The question addressed is which pressure gives TaNb5N6 (R32) a volume per atom of 10.83 Å³ to within 0.01 Å³. The answer comes from a series of PBE calculations in Quantum ESPRESSO 7.5. The available settings are 0, 3, 6 and 9 GPa, and runs at any other setting are not possible.

A first calculation at 0 GPa yields 10.93 Å³. The latest result is too high. The next setting is taken from the side indicated by the fact that pressure lowers the volume per atom, so the search proceeds to 3 GPa, where the value is 10.83 Å³. This result lies within the tolerance around the target of 10.83 Å³, so the search stops here after two runs.